The objective was an elastic constant C12 of 84 GPa, within 3 GPa, from one of 13 crystals that contain magnesium. Candidates were calculated one after another in the chgnet package with CHGNet 0.3.0. Values of volume per atom for all candidates, taken from previous calculations, were as follows.

\begin{tabular}{lr}
\hline
candidate & volume per atom (Å³) \\
\hline
MgTe (zinc blende) & 34.4 \\
Mg3NiO4 (Pm-3m) & 9.5 \\
MgO (rock salt) & 9.6 \\
MgCd2HgO4 (R3m) & 16.3 \\
Mg2Pb (antifluorite) & 27.9 \\
Mg2Cd3Te5 (I-4m2) & 35.5 \\
MgAg3 (Cu3Au type) & 18.1 \\
LuMg (CsCl type) & 26.0 \\
Mg3CuO4 (Pm-3m) & 9.6 \\
Mg3WPb3Sb2O14 (P321) & 15.7 \\
Mg5CoO6 (P3m1) & 12.3 \\
TmMg3 (Cu3Au type) & 24.8 \\
MgMoPb2O6 (I4/m) & 13.1 \\
\hline
\end{tabular}

The candidates were ordered using a trend found in earlier results for crystals that contain magnesium: those with a larger volume per atom mostly had a lower elastic constant C12.

The initial candidate, MgCd2HgO4, yielded an elastic constant C12 of 78 GPa. To bring the value up, a smaller volume per atom was needed. MgMoPb2O6, at 13.1 Å³, was calculated and returned 74 GPa. With MgMoPb2O6, the value moved away from the target even though the volume per atom suggested otherwise. The search continued with this in mind. With the result too low, the search moved to a smaller volume per atom: Mg3NiO4 (9.5 Å³), which gave 98 GPa. The last two results, joined by a straight line, indicated a volume per atom of roughly 11.6 Å³. The next candidate was Mg5CoO6 (12.3 Å³), giving 86 GPa. This crystal satisfied the criterion, and the search was closed.